# Which biaxial strain in the (001) plane brings the mean nearest-neighbour distance of NiPd5Ge3 (Amm2) to a set value?

For NiPd5Ge3 (Amm2), find the biaxial strain in the (001) plane that gives a mean nearest-neighbour distance of 2.4562 Å, to within 0.0010 Å. You compute each setting with TPSS in VASP 6.6.1. You can run the calculation only at -2.4, -1.6, -0.8 and 0 %.

You start at 0 % and obtain 2.4758 Å. So far the result is too high. We know that stretching a crystal usually moves its atoms apart. This tells us which side to search, and the next run uses −1.6 %, which gives 2.4645 Å. Drawing a straight line through the last two results puts the target near −2.78 %. The run at −2.4 %, the nearest setting, gives 2.4565 Å. The value is within the tolerance, and the search ends after three runs.